Setting the volume per atom of Zr2WMoS8 (Pm) by biaxial strain in the (001) plane

At which biaxial strain in the (001) plane does the volume per atom of Zr2WMoS8 (Pm) come to 19.13 Å³, within 0.06 Å³? Calculations with PBE+D3(BJ) in VASP answer this. Calculations can be carried out for 0, +1, +2 and +3 % only, and at no other setting.

The first run, at 0 %, gives 18.96 Å³.

Status: too low. Because stretching a crystal usually gives it more volume, the search moves to +1 %, which yields 19.24 Å³. The results for the adjacent settings 0 % and +1 % enclose 19.13 Å³, yet each lies outside the tolerance. The closest result belongs to +1 % and amounts to 19.24 Å³. Joining the two results by a straight line gives an estimate of about +0.6 % for the target.